So here's the problem: of 9 crystals of four elements, which one has a band gap of 1.531 eV, to within 0.100 eV? We'll compute the band gap one candidate at a time, with PBE+U in GPAW. Before these calculations, the crystal structures had already been relaxed with r2SCAN. The table gives the mean atomic mass for each candidate, which we have already.

```
candidate          mean atomic mass (u)
InCuSn2O6 (R3)                    51.18
ScTi2AuO6 (I-42m)                 43.37
ScTi2AgO6 (I-42m)                 34.46
InCuGe2O6 (R3)                    41.96
CuH4Cl2O2 (C2/m)                  18.94
CoH4Cl2O2 (C2/m)                  18.43
GaCuSiO4 (Cc)                     32.19
ScTi2CuO6 (I-42m)                 30.02
MgH4Cl2O2 (C2/m)                  14.58
```

Among crystals of four elements, a higher mean atomic mass has mostly gone with a smaller band gap in earlier results, so we can use the mean atomic mass as a guide.

1. We start with InCuSn2O6, and its band gap comes out at 0.000 eV.
2. Too low. We go to a lower mean atomic mass and take ScTi2AuO6, whose mean atomic mass is 43.37 u. That gives 0.718 eV.
3. A linear estimate from the last two results points to a mean atomic mass of roughly 34.53 u. So we take ScTi2AgO6, whose mean atomic mass is 34.46 u, and get 1.546 eV.

Since the result is within the tolerance of the target value, this is the crystal we wanted.